### Tuning the in-plane stress of SiGe2SnO8 (Pm) by biaxial strain in the (001) plane

This section describes a search for the biaxial strain in the (001) plane that brings the in-plane stress of SiGe2SnO8 (Pm) to 2.3 GPa, with a tolerance of 0.5 GPa. All runs use rigid-ion Morse in LAMMPS 22 Jul 2025. Calculations can be performed only at -1, -0.5, +0.5 and +1 %.

At −1 %, a value of −4.7 GPa is obtained in the first run. So far the result is too low. It is known that more stretching needs more tensile stress. The search is therefore moved to −0.5 %, and −2.3 GPa is obtained.

A straight line through the last two runs reaches the target at about +0.46 %. The nearest available setting, +0.5 %, is used next and gives 2.2 GPa. The target is thereby met within the tolerance, so no further runs are made.

All runs described above are listed in the table below in the order in which they were carried out.

```json
[
  {"strain (%)": -1, "in-plane stress (GPa)": -4.7},
  {"strain (%)": -0.5, "in-plane stress (GPa)": -2.3},
  {"strain (%)": 0.5, "in-plane stress (GPa)": 2.2}
]
```